We look for the pressure that brings the minimum direct gap of AlIn2N3 (P-3m1) to 2.10 eV. A deviation of 0.02 eV is allowed. The method is HSE06@PBE, in GPAW. Before these calculations, the structures were relaxed with PBE. We can run the calculation at 0, 2, 4 and 8 GPa only.

We begin at 0 GPa and get 1.92 eV. Run one used an end setting and came out too low. That leaves settings on one side only. Next is 4 GPa, which gives 2.11 eV. The value lies within the tolerance, so we stop. Interpolation between the runs puts exactly 2.10 eV at about 3.79 GPa.